The maximum zone-centre phonon frequency without LO shift of 11 crystals of the CsCl type is calculated one candidate after another with EAM in LAMMPS 22 Jul 2025, until one is within 6.0 cm⁻¹ of 187.9 cm⁻¹.

The following table gives the known mean atomic mass of every candidate.

```
candidate  mean atomic mass (u)
ZrTi                      69.55
NiMo                      77.32
CuAg                      85.71
AuW                      190.41
AuMo                     146.46
TiW                      115.85
AgW                      145.86
AlNi                      42.84
TaCu                     122.25
AuPd                     151.69
FeCo                      57.39
```

For crystals of the CsCl type, earlier results indicate that the maximum zone-centre phonon frequency without LO shift is mostly lower when the mean atomic mass is higher. This rule guided the next choice. The first candidate is FeCo, with a maximum zone-centre phonon frequency without LO shift of 288.6 cm⁻¹. The value is above the target, and AgW, with a higher mean atomic mass of 145.86 u, is tried next. It gives 192.7 cm⁻¹. The search ends here, as this crystal fits the target. In total, two runs were made.